In this section I try to find which of 9 crystals with the zinc-blende structure has an isotopically pure lattice thermal conductivity at 300 K of 590.2 W/(m K) to within 50.0 W/(m K), calculating the isotopically pure lattice thermal conductivity at 300 K of one candidate after another with PET-OMat-S+D3(BJ) in UPET 0.3.1.

Each candidate is listed below together with its mean atomic mass, which was known in advance.

```
candidate  mean atomic mass (u)
SiC                          20
BAs                          43
BN                           12
AlN                          20
AlSb                         74
ZnO                          41
AlAs                         51
AlP                          29
BeSe                         44
```

The choice of candidates was guided by earlier results for crystals with the zinc-blende structure, which show that those with a higher mean atomic mass mostly have a lower isotopically pure lattice thermal conductivity at 300 K.

The first calculation was done for BeSe, and the result is 325.4 W/(m K).

This is too low, so the next candidate should have a lower mean atomic mass: AlP, with a mean atomic mass of 29 u, which gives 95.7 W/(m K).

Contrary to the rule of thumb, the result for AlP went away from the target, showing that the mean atomic mass is not all that counts, and so the search carries on. Because the last result is too low, BN was taken next, as its mean atomic mass of 12 u is lower, and the calculation gives 1656.2 W/(m K).

The value is above the target, so the search moves to a candidate with a higher mean atomic mass. This is SiC, whose mean atomic mass is 20 u, and it gives 566.9 W/(m K).

Since this result lies within the tolerance, this crystal is the one being looked for, and the search was complete after four runs.